# A wanted volume per atom for PbTiO3 (cubic perovskite) by adjusting the pressure

At which pressure does the volume per atom of PbTiO3 (cubic perovskite) reach 11.456 Å³, within 0.040 Å³? Runs with PET-MAD-S 1.6+D3(BJ) in UPET 0.3.1 answer this. The available settings are 0, 4, 8 and 12 GPa. No other setting can be run.

Starting at 0 GPa, the result is 12.055 Å³. It is known that pressure lowers the volume per atom. Because the current value is too high, the next run used 8 GPa and obtained 11.578 Å³. That moved toward the target without reaching it, so the search goes on to 12 GPa, which gives 11.376 Å³. No available setting meets the tolerance. The target of 11.456 Å³ falls between the results of the adjacent settings 8 GPa and 12 GPa, with 12 GPa the closer at 11.376 Å³. By linear interpolation the target would be reached at about 10.4 GPa.